**Which share of La replaced by Zr gives the wanted lattice parameter c for LaSi (Cmcm)**

The question was which share of La replaced by Zr brings the lattice parameter c of LaSi (Cmcm) to 6.5045 Å, give or take 0.0070 Å. I answered it with PBE runs in VASP. We can only run it at 0, 6.25, 12.5 and 25 %.

First I tried 12.5 %. The result was 6.5688 Å. That was above the target, and one run can't show the direction. A second run at 6.25 % gave 6.5941 Å.

A straight line through the two latest results hits the target near 28.4 %. The nearest setting is 25 %, and there the result was 6.5092 Å. This lies within the tolerance of the target. The search took three runs.